The task is to determine at which biaxial strain in the (0001) plane the mean nearest-neighbour distance of ZrS2 (CdI2 type) comes to 2.5409 Å within 0.0008 Å. Each run is a PET-OMat-S+D3(BJ) calculation in UPET 0.3.1. We are restricted to the settings -2.25, -1.5, -0.75 and 0 %, and no other runs can be performed.

Starting at 0 %, we find 2.5574 Å. At this stage the value is too high. It is known that stretching a crystal usually moves its atoms apart, and so the setting -0.75 % should bring the value closer to the target. The run gives 2.5521 Å. A linear estimate from the last two points puts the target at roughly -2.33 %, so the next run is at -2.25 %, the nearest setting we can use. It yields 2.5413 Å. That is close enough to 2.5409 Å to meet the tolerance, and the search is therefore finished.